Calculations with GFN1-xTB, run in tblite, were set up to find the pressure at which the mean nearest-neighbour distance of Ru (hcp) reached 2.683 Å, give or take 0.002 Å. Only a fixed set of settings was available for the simulations: 0, 2.5, 5, 7.5 and 10 GPa.

The first run, at 0 GPa, gave 2.687 Å.

With the current value too high, the search drew on a basic fact: pressure usually brings the atoms closer together. Following it, the next run was made at 2.5 GPa and gave 2.677 Å. Although 2.683 Å fell between the values for 0 GPa and 2.5 GPa, neither was within the tolerance, and no setting lay between them. 0 GPa was the closer, giving 2.687 Å. A straight-line estimate between the pair placed the target at about 1.0 GPa.